**Setting the maximum zone-centre phonon frequency without LO shift of InBN2 (P-4m2) by varying the biaxial strain in the (001) plane**

We ask at which biaxial strain in the (001) plane the maximum zone-centre phonon frequency without LO shift of InBN2 (P-4m2) reaches 907.03 cm⁻¹, within 2.00 cm⁻¹. We answer this with PBEsol calculations in VASP 6.6.1. Calculations are available only at -3, -2, -1 and 0 %.

We begin with 0 %, which gives 881.24 cm⁻¹. The opening run, at an extreme setting, returns too low a value. This leaves settings on one side only. With -1 %, the result is 893.35 cm⁻¹. We draw a straight line through the last two results. It reaches the target at about -2.1 %. At -2 %, the nearest option, we obtain 905.72 cm⁻¹. With this result inside the tolerance, the search stops.